Which of these 15 crystals of space group P3m1 comes to a Debye temperature of 194.0 K within 20.0 K? Candidates are taken one at a time, with PBEsol calculations in VASP. Known values of mean atomic mass for all candidates:

```
candidate	mean atomic mass (u)
AlGeP	43.53
Ca2SbCl	59.34
Al2GaAsP2	43.43
B3P2N	18.06
MgCd2SeS2	65.37
Ga2InSb3	103.26
SrAlSnH	58.58
Sn3TeSeS	99.13
Al3AsPN	33.47
Al4Sb2AsP	57.17
Zn2CdHgSe2S2	83.23
Ga2SbP	73.05
Zn2Cd2TeSe3	90.01
HfMoSi	100.84
TiMoN	52.61
```

As a guide: in earlier results for crystals of space group P3m1, a higher mean atomic mass usually came with a lower Debye temperature.

1. First up is Al4Sb2AsP, which gives 332.7 K.
2. Since that is too high, Ga2SbP is run next for its higher mean atomic mass (73.05 u). It gives 308.5 K.
3. Above target, hence a candidate with a higher mean atomic mass: Zn2CdHgSe2S2, with 83.23 u, giving 221.3 K.
4. The last two results, joined by a straight line, point to a mean atomic mass of about 86.42 u. Running Zn2Cd2TeSe3 (90.01 u), the nearest remaining, gives 206.0 K.

This crystal meets the target of 194.0 K, so no further candidates need checking.